Using PBE+D3 in SIESTA, I searched 12 crystals of space group R3m that contain phosphorus for a band gap of 0.757 eV, within 0.060 eV, one calculation at a time. Earlier calculations already give the formation energy of each candidate, and I have collected them in the table below.

| candidate | formation energy (eV/atom) |
|---|---|
| GaIn4As2P3 | -0.250 |
| Al5As3P2 | -0.558 |
| Al7InP8 | -0.578 |
| Ga5As3P2 | -0.390 |
| Al7BP8 | -0.512 |
| SnPbP2 | 0.093 |
| In2AsP | -0.253 |
| K4ZnAsP | -0.470 |
| Al2PN | -0.766 |
| Al7GaP8 | -0.615 |
| Al2AsP | -0.565 |
| In5As3P2 | -0.240 |

Among crystals of space group R3m that contain phosphorus, earlier results suggest that a higher formation energy mostly goes with a smaller band gap. That gave me a way to choose. The search opens with In2AsP, whose band gap turns out to be 0.000 eV. The value is too low, so the next candidate has a lower formation energy: Al5As3P2, at -0.558 eV/atom, giving 1.405 eV. Fitting a straight line to the last two results suggests a formation energy of about -0.417 eV/atom. The nearest remaining candidate, Ga5As3P2 with -0.390 eV/atom, gives 0.742 eV. This is the crystal I was looking for, and the search ends after three runs.